I search for the biaxial strain in the (001) plane that brings the band gap of SiGeN2O (P2_1) to 3.588 eV ± 0.020 eV, calculating with LDA in VASP 6.6.1. I can run calculations only at the following settings: -2.4, -1.2, 0, +1.2 and +2.4 %.

I start at 0 % and obtain 3.925 eV. Too high so far. I probe +2.4 % to see which way the value moves, and obtain 3.576 eV. This result lies within the tolerance of the target, and I stop after two runs. An interpolation between the runs places exactly 3.588 eV near +2.32 %.